# Matching a desired density within crystals that contain tantalum

This study searches 11 crystals that contain tantalum for a density of 11.145 g/cm³ within 0.300 g/cm³. Each candidate is evaluated in turn with LDA as implemented in VASP. Known values of the mean atomic mass for all candidates are summarised as follows.

| candidate | structure | mean atomic mass (u) |
|---|---|---|
| TaNbN2 | Cm | 75.5 |
| Ca2TaBiO6 | I4/m | 56.6 |
| TaNbW2Mo2 | Aem2 | 138.9 |
| TaCo12Mo3 | R-3m | 73.5 |
| K2TaBiS6 | P4/mmm | 66.0 |
| TaMoO4 | P-42_1m | 56.8 |
| Ta2CuRu | Cmmm | 131.6 |
| TaVSi2 | Pmmm | 72.0 |
| TiTaCN | P4/mmm | 63.7 |
| Hf2TaIrO8 | Cmm2 | 71.5 |
| TaWC2 | P3m1 | 97.2 |

Earlier results for crystals that contain tantalum indicate that those with a higher mean atomic mass mostly also have a higher density, and this trend guides the choice of candidates.

The initial calculation, for TaVSi2, returns a density of 8.632 g/cm³.

As this falls short of the target, a crystal with a higher mean atomic mass is chosen next: TaWC2, with 97.2 u, which gives 12.405 g/cm³.

With the value too high, a lower mean atomic mass is sought, and TaNbN2 (75.5 u) is selected. It returns 11.318 g/cm³.

The result for TaNbN2, 11.318 g/cm³, meets the target, completing the search after three runs.